This search uses PET-MAD-S 1.6 in UPET 0.3.1 to find out at which strain along [100] under uniaxial stress the mean nearest-neighbour distance of TiGeO4 (Pmmm) comes to 1.915 Å, within 0.001 Å. Runs can be done only at -2, -1, 0, +1 and +2 %, and at no other settings.

The first run, at 0 %, gives 1.906 Å. The current value is too low. It is known that stretching a crystal usually moves its atoms apart, so +2 % is the sensible next setting. It gives 1.915 Å. That falls within tolerance, which finishes the search in two runs.